We seek, among 9 crystals that contain nickel, a crystal whose mean nearest-neighbour distance is 2.563 Å to within 0.010 Å. Each candidate is calculated in turn using PBEsol in the unnamed plane-wave code. The candidates and their known mean atomic masses:

```json
[
  {"candidate": "VNi3", "structure": "I4/mmm", "mean atomic mass (u)": 56.8},
  {"candidate": "Ni2CuSn", "structure": "Pmmm", "mean atomic mass (u)": 74.9},
  {"candidate": "FeNi3PtRu3", "structure": "P-4m2", "mean atomic mass (u)": 91.3},
  {"candidate": "Fe4Ni7Pt5", "structure": "P-4m2", "mean atomic mass (u)": 100.6},
  {"candidate": "NiSi2", "structure": "I4/mmm", "mean atomic mass (u)": 38.3},
  {"candidate": "CoNiRuSi6", "structure": "Imm2", "mean atomic mass (u)": 43.0},
  {"candidate": "Ni2BiAsP2", "structure": "P2_1", "mean atomic mass (u)": 77.2},
  {"candidate": "Al4NiIr2Ru", "structure": "Pmmm", "mean atomic mass (u)": 81.5},
  {"candidate": "YNi2P2", "structure": "I4/mmm", "mean atomic mass (u)": 53.6}
]
```

In earlier results for crystals that contain nickel, crystals with a higher mean atomic mass mostly have a larger mean nearest-neighbour distance. This rule, which applies to crystals that contain nickel, directs the search. For CoNiRuSi6, the first candidate, the calculation gives 2.318 Å. The result falls short of the target. We therefore choose FeNi3PtRu3, whose mean atomic mass is higher (91.3 u), and obtain 2.531 Å. A linear estimate based on the last two runs points to a mean atomic mass of about 98.6 u. Fe4Ni7Pt5, at 100.6 u, is the nearest remaining choice and gives 2.563 Å. Since this agrees with the target 2.563 Å, the crystal sought has been found.